Which of 10 crystals that contain arsenic has a minimum direct gap of 2.26 eV, within 0.10 eV? We calculate the minimum direct gap one candidate at a time with PBE+D2 in Quantum ESPRESSO.

Known values of the volume per atom, from earlier calculations, are as follows:

```
candidate     structure  volume per atom (Å³)
KSr2AsI2          P-6m2                  38.2
KSr2AsBr2         P-6m2                  34.4
GaIn2AsP2          Imm2                  23.9
Al3As2P            P3m1                  21.7
LiMgAs     half-Heusler                  19.2
AlAs           wurtzite                  22.5
Al3SbAs2           P3m1                  24.5
As2O3              Fdd2                  17.1
BAs         zinc blende                  13.6
KSr2AsCl2         P-6m2                  31.9
```

Candidates are chosen using a trend seen in earlier results for crystals that contain arsenic. Those with a larger volume per atom mostly show a smaller minimum direct gap. Starting with KSr2AsBr2, we obtain 0.63 eV. This is too low, so the next candidate has a smaller volume per atom: AlAs, with 22.5 Å³. It gives 1.80 eV. Linear estimate from the last two results: a volume per atom of about 17.8 Å³. The nearest remaining candidate, As2O3 at 17.1 Å³, gives 3.33 eV. A straight line through the last two results puts the target at a volume per atom of about 20.9 Å³. Of the remaining candidates, Al3As2P comes nearest (21.7 Å³), and it gives 2.21 eV. This is within the tolerance, so this crystal is the one sought.